### Identifying a crystal with the target band gap among crystals of three elements

Candidates from 14 crystals of three elements are calculated one by one with GLLB-SC in GPAW 26.7.0 until one has a band gap of 1.79 eV within 0.30 eV. The structures had been relaxed with PBEsol before these calculations. Known values of mean atomic mass for the candidates are given below.

| candidate | mean atomic mass (u) |
|---|---|
| Pb3Te2Se (P-6m2) | 159.3 |
| Zr2SiN4 (Pm) | 38.1 |
| Zn3Te2S (I-4m2) | 80.6 |
| Li8PtO6 (R-3) | 23.1 |
| TaAlO4 (C2/m) | 45.3 |
| CaTiO3 (P4mm) | 27.2 |
| LiBO2 (P2_1/c) | 12.4 |
| ZnGa2S4 (P-42m) | 47.6 |
| HfSnS4 (I-4) | 70.9 |
| Si7SnC8 (Pm) | 25.7 |
| Sr2SeS (P4/mmm) | 71.6 |
| KZnAs (P6_3/mmc) | 59.8 |
| ZrSnSe4 (I-4) | 87.6 |
| ZrHf3O8 (Pmm2) | 62.9 |

Previous results for crystals of three elements link a higher mean atomic mass mostly to a smaller band gap, and the choice is based on this.

For the first candidate, Pb3Te2Se, the band gap is 1.11 eV. Since the result is too low, we turn to a lower mean atomic mass and take ZrSnSe4 (87.6 u). It gives 1.79 eV. This is the crystal sought, and the search ends.